The task is to find an effective electron mass of 0.22 mₑ, within 0.01 mₑ, among 11 crystals that contain zinc. Candidates are calculated one at a time using PBE in CP2K. Structures used here come from earlier relaxations with LDA. Earlier calculations give the band gap of each candidate:

```
candidate        structure  band gap (eV)
ZnAlGaO4               R3m            2.1
Cs2Zn2B2As3PO16         P1            3.9
LuZn3As2P            P-6m2            0.8
MgZn3CdS5              R3m            1.8
MgZnCdHg3Te6            P1            0.3
NaLiZn3Te4           P-43m            1.2
Zn2AlGa2InO8            Pm            1.6
ScZnAlO4               R3m            3.4
Na2Zn3Te4            P-43m            1.1
Zn4CdTe5             I-4m2            1.3
Zn2GeSnO6               R3            2.0
```

Earlier results for crystals that contain zinc show that those with a larger band gap mostly have a larger effective electron mass. This guides the choice of candidates.

The first candidate is MgZn3CdS5, and its effective electron mass comes out as 0.18 mₑ. Since the value is below the target, we turn to ZnAlGaO4, with a larger band gap of 2.1 eV. It returns 0.28 mₑ. From the last two results, a linear estimate points to a band gap of roughly 1.9 eV. Among those left, Zn2GeSnO6 is closest with 2.0 eV. It returns 0.22 mₑ. This is within the tolerance, so this crystal is the one sought.